### Screening crystals that contain copper for maximum zone-centre phonon frequency without LO shift

The aim is a crystal among 10 crystals that contain copper whose maximum zone-centre phonon frequency without LO shift is 271.3 cm⁻¹, within 6.0 cm⁻¹. The maximum zone-centre phonon frequency without LO shift is obtained with PBEsol in the unnamed plane-wave code for one candidate after another.

The following values of mean nearest-neighbour distance come from earlier calculations on the candidates.

| candidate | structure | mean nearest-neighbour distance (Å) |
|---|---|---|
| NiCuAg2Sn4 | C2/m | 2.61 |
| Cu2AuSn3 | C2/m | 2.63 |
| MgCu2SiSe2S2 | Fmm2 | 2.26 |
| CuAuPd2 | P3m1 | 2.65 |
| Sc2CuAgS4 | I-4 | 2.35 |
| Al4Cu | Ccce | 2.44 |
| InCu2Ag | P-6m2 | 2.51 |
| AlCu2Au | Heusler | 2.60 |
| Tl2CuAgTe4 | I-4 | 2.66 |
| CaCu2 | I4/mmm | 2.61 |

The choice among crystals that contain copper is guided by earlier results. Within crystals that contain copper, a larger mean nearest-neighbour distance mostly comes with a lower maximum zone-centre phonon frequency without LO shift.

The first candidate is Cu2AuSn3, with a maximum zone-centre phonon frequency without LO shift of 229.0 cm⁻¹. With the value too low, the next candidate is AlCu2Au, with a smaller mean nearest-neighbour distance (2.60 Å). It yields 240.5 cm⁻¹. A straight line through the last two results puts the target at a mean nearest-neighbour distance of about 2.52 Å. InCu2Ag comes nearest among those left, at 2.51 Å, and gives 270.4 cm⁻¹. InCu2Ag yields 270.4 cm⁻¹ and ends the search after three runs.